For Li3N (P6/mmm), we vary the biaxial strain in the (0001) plane until the mean nearest-neighbour distance matches 2.008 Å within 0.001 Å. All runs use PBEsol in VASP 6.6.1. The available settings are limited to -0.5, 0, +0.5 and +1 %.

A first run at 0 % gives a value of 2.004 Å.

So far the result is too low. From physics, stretching a crystal usually moves its atoms apart. This points to +0.5 %, and the run gives 2.009 Å. This value is within the tolerance, which ends the search.